Search for the biaxial strain in the (0001) plane that brings the minimum direct gap of AlSb (wurtzite) to 0.872 eV, within 0.020 eV, using LDA calculations in VASP 6.6.1. Only 0, +0.75, +1.5 and +2.25 % can be run, and nothing else is available.

Starting at 0 % gives 0.972 eV. An end setting was used first and its value is too high. Only one side is left to search, and +1.5 % comes next, with 0.752 eV. Drawing a straight line through the last two points puts the target near +0.68 %. The closest setting on offer is +0.75 %. Result: 0.863 eV. That meets the target of 0.872 eV within tolerance. No further runs needed.